We sought the pressure at which the lattice parameter c of HfV4C3 (P6_3/mmc) reaches 23.57 Å, within 0.01 Å, using PBEsol calculations in VASP 6.6.1. The accessible settings are restricted to 0, 2.5, 5 and 7.5 GPa.

The starting point was 0 GPa, which gave 23.77 Å. So far the result is too high. It is known that pressure usually shortens the lattice parameters. The search therefore moves to 5 GPa. There the value is 23.58 Å. This lies within the tolerance of the target value. No further runs are needed.